The task was to find, by calculation with PBE+D3 in SIESTA, the number of layers at which Ga2SeS (P3m1) has a minimum direct gap of 1.667 eV within 0.050 eV. I should mention that the geometries were relaxed with r2SCAN+D3(BJ) before these calculations were done. I should say that runs are possible at 1, 2, 3 and 4 layers and at nothing in between.

At 4 layers, the first calculation gave 1.442 eV. The first run was at one end of the available settings, and its result came out too low. That leaves only the settings on one side, so the next run used 3 layers, which gives 1.659 eV. This result is close enough to 1.667 eV, so no further runs are needed. The search took two runs in total.